For GaAlP2 (Cm), we look for the strain along [010] under uniaxial stress that brings the volume per atom to 20.17 Å³, allowing a tolerance of 0.02 Å³. Each run is a calculation with PBEsol+D3 in SIESTA 5.4.2. We should keep in mind that runs can only be made at the following settings: -1.2, 0, +1.2 and +2.4 %.

A first run at +2.4 % yields 20.56 Å³. The value so far is too high. Since stretching a crystal usually gives it more volume, the next setting should lie on the side this indicates, and so we take +1.2 %, which gives 20.44 Å³. A straight line through the last two runs reaches the target at about −1.5 %. The nearest available setting is −1.2 %, and it gives 20.18 Å³. That lies within the tolerance of the target, so the search ends here.

The table below lists every run described above, in the order in which they were made.

| strain (%) | volume per atom (Å³) |
|---|---|
| 2.4 | 20.56 |
| 1.2 | 20.44 |
| −1.2 | 20.18 |